## Biaxial strain in the (11-20) plane as a route to a target density in SiGe5 (P3m1)

To find the biaxial strain in the (11-20) plane that brings the density of SiGe5 (P3m1) to 4.69 g/cm³ within 0.01 g/cm³, runs with PBEsol in VASP are made at several settings. Runs could be performed at 0, +0.75, +1.5 and +2.25 % and at no other settings.

To begin with, a run at 0 % gives 4.86 g/cm³. The value so far was too high. Since stretching a crystal usually lowers its density, the next run moved to +0.75 %, which gave 4.81 g/cm³. By a linear estimate from the last two runs, the target lies at about +2.55 %. At +2.25 %, the nearest setting available, the value is 4.69 g/cm³. Since this is within the tolerance of the target value, the search was complete after three runs.